# Finding the biaxial strain in the (0001) plane that gives TiAl (WC type) a target density of states near the Fermi level

We want to find the biaxial strain in the (0001) plane at which TiAl (WC type) has a density of states near the Fermi level of 0.99 states/eV per atom, give or take 0.01 states/eV per atom. The runs use r2SCAN in Quantum ESPRESSO. Before these calculations, the crystal structures had been relaxed with PBEsol. Only the following settings are available for runs: -3, -2, -1 and 0 %.

To begin, we calculate at 0 %. The result is 1.08 states/eV per atom.
With the first run at the end of the range already too high, every remaining candidate lies on one side. The workflow picks −2 % and obtains 0.99 states/eV per atom.
This meets the target within the tolerance. The search took two runs in total.